# Finding the biaxial strain in the (0001) plane that gives CuHClF (R3m) a chosen minimum direct gap

For CuHClF (R3m), the aim is a minimum direct gap of 1.114 eV, within 0.006 eV. The biaxial strain in the (0001) plane is varied, and each setting is calculated with PBE+D3(BJ) in GPAW 26.7.0. No settings other than -1, 0, +1 and +2 % can be run.

A first run at +1 % gives 1.080 eV. The target lies above this value. A second run at 0 % is needed to see which way the value moves. It returns 1.118 eV. This result is within the tolerance. No further run is needed.